The aim was to find the pressure that brings the minimum direct gap of AlGa2BN4 (P3m1) to 3.62 eV, within 0.01 eV. The calculations used r2SCAN in VASP. The crystal structures had been relaxed beforehand with a different method, PBEsol. Calculations are available only at 0, 2, 4, 6 and 8 GPa.

The starting point was 0 GPa, which gave 3.48 eV. Starting at the limit of the range, the first run gave too low a value. The remaining settings all lie on one side of it. Of these, 4 GPa comes next. Its run gives 3.61 eV. This meets the tolerance. In total, the search required two runs.